Search among crystals of space group P2/m that contain oxygen for a given band gap

The question is which of 9 crystals of space group P2/m that contain oxygen reaches a band gap of 6.168 eV, within 0.100 eV. Candidates are calculated one after another using G0W0@PBE in VASP. Before these runs, all structures were relaxed using PBE.

For guidance, the known mean atomic mass of all candidates:

```
candidate  mean atomic mass (u)
AlGaCu2O4                 35.97
NaLiIr2O4                 59.80
ScAlCu2O4                 32.88
AlInCu2O4                 41.61
Hf3SiO8                   57.63
HfSi3O8                   32.56
ScInCu2O4                 43.86
Si3GeO8                   23.74
Si3SnO8                   27.58
```

For crystals of space group P2/m that contain oxygen, earlier calculations found a smaller band gap mostly where the mean atomic mass is higher. The next candidate is picked on that basis. Starting with NaLiIr2O4: 2.591 eV. Since the value is too low, Si3SnO8 is tried next for its lower mean atomic mass of 27.58 u. It gives 4.952 eV. That is below the target, so the next candidate should have a lower mean atomic mass: Si3GeO8, whose mean atomic mass is 23.74 u. It gives 6.103 eV. The search ends here, with this crystal as the answer.